# In6Te2Se3S (single layer): finding the share of In replaced by Ga that gives a chosen lattice parameter a

Using PBEsol in GPAW 26.7.0, I searched for the share of In replaced by Ga that brings the lattice parameter a of In6Te2Se3S (single layer) to 6.7159 Å, within 0.0100 Å. Runs can be done at 0, 16.7, 66.7, 83.3 and 100 % and at no other setting.

The search began at 16.7 %, with a result of 6.9473 Å. The result lies above the target, but one run says nothing about the direction, so I added a run at 0 %. That gave 7.0147 Å. A linear estimate from the last two runs points to about 74 %. I used 66.7 %, the closest available setting, and it gave 6.7565 Å. The last two runs put the target at about 77 % on a straight line. At 83.3 %, the nearest available setting, I got 6.6927 Å. This search ended without a match. 66.7 % and 83.3 % are next to each other among the available settings, and their results enclose 6.7159 Å, yet both fall outside the tolerance. I record 83.3 % as the closest, with 6.6927 Å. Interpolating linearly between them puts the target at about 77 %.

The table below lists every run described above, in the order in which I made them.

```
share replaced (%),a (Å)
16.7,6.9473
0,7.0147
66.7,6.7565
83.3,6.6927
```